We want the pressure at which the mean nearest-neighbour distance of Zn2PH (P-6m2) comes to 2.259 Å, give or take 0.003 Å. Calculations with r2SCAN in VASP should tell us. The settings available for runs are 0, 2, 4 and 6 GPa, and only those.

First up is 0 GPa, giving 2.302 Å. So far the result is too high. We know that pressure usually brings the atoms closer together, so that points to 2 GPa as the next setting. It gives 2.281 Å. From the last two runs, a linear estimate lands at about 4.1 GPa. The closest setting we can use is 4 GPa. Result: 2.261 Å. That result is within the tolerance, which wraps up the search after three runs.